Strain along [001] under uniaxial stress required for a given mean nearest-neighbour distance of TaPt2Si (Pmc2_1)

The target is a mean nearest-neighbour distance of 2.5274 Å ± 0.0005 Å for TaPt2Si (Pmc2_1). The strain along [001] under uniaxial stress is varied, and each setting is evaluated with PBE in the unnamed plane-wave code. No settings other than -0.75, 0, +0.75 and +1.5 % are accessible in the calculations.

The first run, at 0 %, gave 2.5311 Å. The value exceeds the target, and with a single point the direction of change is unknown. A second calculation at +0.75 % gave 2.5275 Å. With 2.5275 Å at +0.75 %, the target is met, and the search ends after two runs.